### Screening crystals of space group P6/mmm for a chosen Young's modulus

Which of 10 crystals of space group P6/mmm reaches a Young's modulus of 194.0 GPa, within 20.0 GPa? Each candidate is calculated in turn with r2SCAN in the unnamed plane-wave code.

For each candidate the formation energy is known from earlier calculations and appears in the following table.

```
candidate  formation energy (eV/atom)
ZrHfBe10                       −0.260
NbSi2                          −0.028
CoSn                            0.049
CaCu5                          −0.113
HfB2                           −1.070
CaPd5                          −0.381
ScNbB4                         −0.950
LaAg3B2                         0.427
LiPt5                          −0.134
TaSi2                           0.074
```

Earlier results for crystals of space group P6/mmm show that those with a higher formation energy mostly have a lower Young's modulus. The choice of candidate follows this rule.

1. For ZrHfBe10, the first candidate, the Young's modulus comes out as 284.8 GPa.
2. Since the result is too high, CoSn is taken next, with its higher formation energy of 0.049 eV/atom. It gives 205.5 GPa.

With this value inside the tolerance, the search is complete after two runs.